At which share of As replaced by P does the lattice parameter a of GaInAs2 (Amm2) reach 4.107 Å, within 0.008 Å? We answer this with PBE calculations in the unnamed code. The available settings are 0, 12.5, 62.5, 87.5 and 100 %. No other settings can be run.

We start at 12.5 %. The result is 4.188 Å. Above target. With only one run the direction is unclear, so we test 87.5 %, which gives 4.069 Å. From the last two runs, a straight line hits the target at roughly 64 %. At 62.5 %, the closest setting, the result is 4.109 Å. This is within the tolerance, so the search ends.